Using PET-OMAD-S in UPET, we determine at which biaxial strain in the (001) plane the in-plane stress of Al3Ni (Pmmm) comes to -1.206 GPa, within 0.200 GPa. The data set covers the settings -1.6, -0.8, +0.8 and +1.6 % and no others.

We begin at +0.8 %, where the calculation gives 1.352 GPa. The value so far is too high. Since more stretching needs more tensile stress, the next setting to try is -0.8 %, which gives -1.324 GPa. This is close enough to -1.206 GPa to stop, after two runs in total. An interpolation between the runs puts the exact value of -1.206 GPa at about -0.729 %.